The aim is to find, by calculation with PBE in CP2K, the biaxial strain in the (0001) plane for which the volume per atom of Si4GeSn3 (R3m) equals 26.811 Å³ within 0.060 Å³. Calculations are available at -1.6, -0.8, 0, +0.8 and +1.6 % and at no other settings.

At 0 %, the starting point, the result is 26.517 Å³. So far the result is too low. It is known that stretching a crystal usually gives it more volume, and this points the search toward +0.8 %. The value there is 26.824 Å³. Here the result agrees with the target of 26.811 Å³ to within the tolerance, and the search closes after two runs.